The aim is to find the pressure at which the maximum atomic spin moment of MnCdFePb (P4mm) reaches 3.38 μB, to within 0.01 μB. This is answered with PBEsol calculations in VASP. Only the settings 0, 1.5, 3, 4.5 and 6 GPa are available for these runs.

Starting at 3 GPa yields 3.42 μB.
That is too high, but which way to go is not yet known from one run. A trial at 4.5 GPa gives 3.38 μB.
That lies within tolerance of the target of 3.38 μB, and the search stops after two runs.